We searched 11 crystals of three elements for a volume per atom of 20.8 Å³ (tolerance 0.6 Å³), calculating one candidate after another with PET-MAD-S 1.6 in UPET.

Known values of the mean atomic mass for the candidates are as follows.

| candidate | structure | mean atomic mass (u) |
|---|---|---|
| Na2CdGe | F-43m | 58 |
| Ir3Te2Se4 | Cm | 128 |
| Ba2Si3Ge | Imm2 | 72 |
| Zr4HfN5 | R-3m | 61 |
| SrIn2P2 | P6_3/mmc | 76 |
| TiTaSi2 | Pmmm | 71 |
| ZnTlGe | P6_3mc | 114 |
| MgCuP | P4/nmm | 40 |
| NaNO2 | Imm2 | 17 |
| NbWO4 | Pmn2_1 | 57 |
| In5Sb4As | I-4m2 | 114 |

The choice is guided by earlier results for crystals of three elements: in these, a higher mean atomic mass usually comes with a larger volume per atom.

We began with NbWO4, which gives 11.4 Å³. Since the value falls short, we chose ZnTlGe, with a higher mean atomic mass of 114 u, and obtained 25.4 Å³. Above the target, hence a lower mean atomic mass: SrIn2P2, with 76 u, gives 26.4 Å³. The rule of thumb fails for SrIn2P2, whose result moved away from the target. Clearly the mean atomic mass is not the whole story, and the search continues. To bring the value down, we select Na2CdGe, whose mean atomic mass of 58 u is lower, and obtain 21.2 Å³. That identifies the crystal sought, and no further candidates are needed.